For CuAuSn2 (P-3m1), the strain along [0001] under uniaxial stress is varied until the volume per atom is 20.471 Å³ within 0.030 Å³. Each run is a PBEsol calculation in VASP. We can run at -3, -1.5, 0, +1.5 and +3 %, nothing in between.

The first run, at 0 %, gives 20.287 Å³. Stretching a crystal usually gives it more volume. With the current value too low, that points to +3 %, which gives 20.546 Å³. Following a straight line through the last two runs, about +2.1 % should hit the target. At +1.5 %, the nearest setting available, the result is 20.420 Å³. Search ends without a match. 20.471 Å³ lies between the results of the neighbours +1.5 % and +3 %, yet both miss the tolerance. +1.5 % comes closest at 20.420 Å³, and linear interpolation puts the target near +2.1 %.